This part searches for a value of the biaxial strain in the (11-20) plane that brings the volume per atom of CoRh (R-3m) to 13.586 Å³. Results within 0.030 Å³ count as a match. The method is PBE, and the program is GPAW 26.7.0. We were limited to runs at 0, +1.2, +2.4 and +3.6 %.

The first calculation is at +2.4 %. The result is 13.338 Å³. So far the result is too low. Since stretching a crystal usually gives it more volume, the next setting should be +3.6 %. The run with +3.6 % gives 13.575 Å³. The result matches 13.586 Å³ within the tolerance. So the search stops after two runs.